We run VASP with LDA at several values of the biaxial strain in its plane until the film height of Ge2Bi2Se5 (single layer) lies within 0.010 Å of 13.244 Å. Runs are possible only at -0.5, 0, +0.5 and +1 %, and the search therefore stays within this set.

We start at 0 % and obtain 13.379 Å. Too high. A single run gives no direction, so we add a run at +1 %, which yields 13.247 Å. The result meets the target of 13.244 Å within the tolerance, so the search stops here.